The question here is at which share of Pd replaced by Pt the maximum atomic spin moment of FePd3 (Pmmm) reaches 3.146 μB, within 0.004 μB, and calculations with PBE in VASP are used to answer it. It should be kept in mind that the available settings are restricted to 0, 33.3, 50, 83.3 and 100 %, and no calculation can be performed between or beyond them.

The search opens with a run at 83.3 %, which gives 3.116 μB. As the result is too low and one run is not enough to tell the direction, we try 33.3 % next, which gives 3.161 μB.

A linear estimate from the last two results places the target at about 50 %, so the next run is made at 50 %, the closest setting available, and gives 3.144 μB. With this value inside the tolerance, the search comes to an end.